For BN (wurtzite), the share of N replaced by P is sought at which the density equals 3.12 g/cm³, within 0.03 g/cm³. Calculations with GFN1-xTB, carried out in tblite, provide the answer. It should be understood that results can be obtained solely at 0, 12.5, 50, 87.5 and 100 %.

The search begins at 0 %, where the value obtained is 3.49 g/cm³.

The next run uses 50 % and gives 3.14 g/cm³. It was chosen because the first run, at a setting at one end of the range, had given a value that was too high, which left only settings on one side.

This value lies within the tolerance, so no further runs are needed.